Using PBEsol in GPAW, we look for the pressure that brings the lattice parameter a of LiZnAuSn (F-43m) to 6.4280 Å, within 0.0070 Å. Now, runs can be done at 0, 1.5, 3, 4.5 and 6 GPa, but not at any other setting.

First we try 4.5 GPa. That gives 6.3953 Å. What we have so far is too low. Physics helps here: pressure usually shortens the lattice parameters. Following that, the next setting is 1.5 GPa, and it gives 6.4632 Å. The linear estimate from the last two runs is about 3.1 GPa. We take 3 GPa, as close as we can get, which gives 6.4277 Å. That is within the tolerance of the target, so the search stops here.